The band gap of Ge (P6_3/mmc) as a function of thickness of a hydrogen-capped film with (11-20) faces

For Ge (P6_3/mmc), we seek the thickness of a hydrogen-capped film with (11-20) faces at which the band gap comes to 3.0 eV within 0.1 eV, using SCAN calculations in VASP 6.6.1. Geometries come from a separate, earlier relaxation with r2SCAN. Calculations are available only at 4, 6, 8 and 10 Å, so the answer must be chosen from these settings.

The first run, at 10 Å, gives 1.2 eV.

A value below the target at the extreme first setting leaves only the settings on one side. Of these, 6 Å comes next and yields 2.2 eV.

Moving on in the same direction to 4 Å gives 3.0 eV, since the previous step had not gone far enough.

This agrees with the target of 3.0 eV within the tolerance, so the search ends after three runs.